The minimum direct gap of Ti3GeO8 (P3m1) should come to 3.51 eV, within 0.01 eV. The question is which biaxial strain in the (11-20) plane achieves this. Runs with revTPSS in VASP 6.6.1 are used to find out. The crystal structures were relaxed beforehand with PBEsol. The search is limited to -1, 0, +1 and +2 %. Runs cannot be made at any other setting.

First run: at +1 %, the value is 3.60 eV. Too high so far. To find the direction, the next run is at 0 %. The result is 3.66 eV. A straight line through the last two runs reaches the target at about +2.5 %. The nearest available setting is +2 %. It gives 3.51 eV. This run at +2 % gives 3.51 eV. That is close enough to 3.51 eV. The search ends here.